Using PBE+D3(BJ) in VASP, the formation energy of 11 crystals that contain niobium is calculated one at a time until one comes to -0.6184 eV/atom, within 0.0600 eV/atom. We already have the volume per atom of each candidate from earlier calculations. I have listed them here:

```
candidate,structure,volume per atom (Å³)
Nb2SeS3,P-3m1,19.311
NbWSe4,Pmn2_1,20.503
Hf3Nb2Te10,P-3m1,26.834
NbVO4,P-6m2,11.354
NbMo2Se3S3,P3m1,18.693
NbWSeS3,P3m1,18.587
NbWS4,Cm,17.765
NbWMo2S8,Cm,17.542
NbSbSe4,P2/m,24.085
ZrHfNbTe6,P3m1,27.030
NbSbF8,Cmmm,14.542
```

In earlier results for crystals that contain niobium, the ones with a larger volume per atom were mostly also the ones with a higher formation energy, and that guided the order of the search. The first candidate was NbSbSe4, with a formation energy of -0.4878 eV/atom. That is too high, so the next candidate has a smaller volume per atom: Nb2SeS3, with 19.311 Å³. It gave -1.0801 eV/atom. That is too low, so the next candidate has a larger volume per atom: NbWSe4, with 20.503 Å³. It gave -0.6004 eV/atom. Since that is close enough to -0.6184 eV/atom, this crystal is the one the search was meant to find, and the search ends after three runs.